We search 9 crystals of space group P3m1 for a band gap of 0.330 eV, allowing 0.060 eV. The band gap of each candidate is computed separately with PBE in SIESTA.

Earlier calculations already provide the formation energy for every candidate, listed here.

```
candidate   formation energy (eV/atom)
Zn2TeS                           -0.56
LaAlO3                           -2.74
Hf2AlCu                          -0.02
TiVCrN3                          -1.31
MgZn5O6                          -1.78
K2CuBr2Cl                        -1.46
Na2CuBr2Cl                       -1.36
Al4CoCu3                         -0.02
Ga3AsPN                          -0.20
```

For crystals of space group P3m1, earlier results link a higher formation energy to a smaller band gap in most cases. Candidates are picked with this in mind.

First, LaAlO3: the result is 2.136 eV.

Too high. The next choice is Zn2TeS, whose formation energy of -0.56 eV/atom is higher, and its result is 0.428 eV.

Linear estimate from the last two results: a formation energy of about -0.43 eV/atom. The nearest remaining candidate, Ga3AsPN at -0.20 eV/atom, gives 0.000 eV.

Status: no match found. The rule guiding the search, together with the results so far, puts the required formation energy between -0.56 eV/atom and -0.20 eV/atom. None of the candidates not yet computed lies there. Closest result: Zn2TeS, with 0.428 eV.